The maximum atomic spin moment of FeNiB (Ima2) as a function of biaxial strain in the (001) plane

The question is this. At which biaxial strain in the (001) plane does the maximum atomic spin moment of FeNiB (Ima2) reach 2.155 μB, within 0.004 μB? We answer it with calculations using PBE in SIESTA. The choice is restricted. Runs are possible at 0, +1.2, +2.4 and +3.6 %, and not at values in between.

Our first run is at 0 %. It yields 2.129 μB.

The opening run, at one extreme of the settings, fell short of the target. Because of this, only settings on one side are left. We try +1.2 % next and obtain 2.156 μB.

This is within the tolerance of the target, so the search ends after two runs.

An interpolation between the runs puts the exact value of 2.155 μB at about +1.16 %.